Among 16 crystals of two elements, which one has a density of 6.23 g/cm³ to within 0.30 g/cm³? I find out by calculating candidates one by one with LDA, in the unnamed code. For every candidate I already have the mean atomic mass, as the following table shows.

| candidate | mean atomic mass (u) |
|---|---|
| InAs (rock salt) | 95 |
| Mo2N (R-3m) | 69 |
| SnO (Pmn2_1) | 67 |
| HfV2 (cubic Laves) | 93 |
| BeS (rock salt) | 21 |
| Al2O3 (Cmc2_1) | 20 |
| GeSn2 (fluorite) | 103 |
| BeTe (zinc blende) | 68 |
| HfN (rock salt) | 96 |
| In2O3 (R-3c) | 56 |
| SrO (P6_3/mmc) | 52 |
| Si3Sn (C2/m) | 51 |
| YB6 (Pm-3m) | 22 |
| MnRh (CsCl type) | 79 |
| CdTe (I-4m2) | 120 |
| TiO2 (I4_1/amd) | 27 |

For crystals of two elements, earlier results show that a higher density mostly comes with a higher mean atomic mass. This guides my choice among the candidates. For InAs, the first candidate, the result is 7.17 g/cm³. To bring the value down I take MnRh, whose mean atomic mass of 79 u is lower. It yields 10.18 g/cm³. The result for MnRh moved away from the target, against the rule of thumb, so mean atomic mass is not all that counts. I continue the search. Since the result lies above the target, I choose a candidate with a lower mean atomic mass. It is Si3Sn (51 u), and the result is 3.71 g/cm³. On a straight line through the last two results the target lies at a mean atomic mass of about 62 u, so I go to SnO, which comes nearest among the rest at 67 u. It yields 6.47 g/cm³. With this result the crystal matches the target, and I stop.